At which pressure does the density of NiSi2 (fluorite) reach 4.96 g/cm³, within 0.01 g/cm³? We answer this with PBEsol calculations in VASP 6.6.1. The choice is limited to 0, 3, 6 and 9 GPa, the only settings at which runs can be made.

The first run, at 0 GPa, gives 4.87 g/cm³. The value is too low. Since pressure raises the density, the next setting to try is 6 GPa, which gives 5.04 g/cm³.

From the last two runs, a linear estimate puts the target at about 3.2 GPa. At 3 GPa, the nearest available setting, the result is 4.96 g/cm³. This meets the target within the tolerance, and the search ends.